Finding the pressure that gives Pt3TeSe4S (Cm) a chosen lattice parameter a

I want to find the pressure at which Pt3TeSe4S (Cm) has a lattice parameter a of 11.69 Å, within 0.02 Å. For this I use LDA in SIESTA 5.4.2. Runs are possible at 0, 1, 2 and 3 GPa, and at no other settings.

At 0 GPa I obtain 11.92 Å.
So far the result is too high, and I know that pressure usually shortens the lattice parameters. That points me to 1 GPa. It gives 11.79 Å.
From a straight line through the two latest points I estimate about 1.8 GPa. So I run at 2 GPa, the nearest setting available, and find 11.68 Å.
This is near enough to 11.69 Å, and the search is finished.